At which pressure does the mean nearest-neighbour distance of LiH (rock salt) reach 1.912 Å, within 0.010 Å? Calculations with PBEsol in Quantum ESPRESSO 7.5 answer this. Only the settings 0, 5, 10 and 20 GPa are available for calculation.

The first run, at 20 GPa, gives 1.790 Å. The current value is too low. It is known that pressure usually brings the atoms closer together, so the search shifts to 5 GPa and finds 1.917 Å. That meets the target of 1.912 Å within the tolerance, so no further runs are needed. Exactly 1.912 Å would come, by interpolation between the runs, at about 5.59 GPa.